Finding the pressure that gives GeO2 (rutile) a chosen band gap

We want the pressure at which GeO2 (rutile) has a band gap of 2.050 eV, within 0.020 eV. To find it, runs are made with PBEsol in VASP. Only the settings 0, 2.5, 5, 7.5 and 10 GPa are available for calculation.

Starting at 7.5 GPa, we obtain 1.936 eV. The value is too low. A single run cannot tell us in which direction to move, so we try 5 GPa next, which gives 1.813 eV. From the last two runs, a linear estimate places the target near 9.8 GPa. The run at 10 GPa, the nearest available, yields 2.057 eV. The value lies inside the tolerance, so the search finishes with three runs.